Problem: find the strain along [001] under uniaxial stress for which the uniaxial stress of SiGeO4 (I4_1md) equals 10.67 GPa within a tolerance of 1.00 GPa. Calculations use r2SCAN in the unnamed code. Consider only -2, -1, +1 and +2 %, since runs at any other setting are not possible here.

The run at +1 % returns 5.36 GPa. The current result is too low. It is known that more stretching needs more tensile stress. The search therefore moves to +2 %, which gives 10.37 GPa. This lies within the tolerance, and the search ends.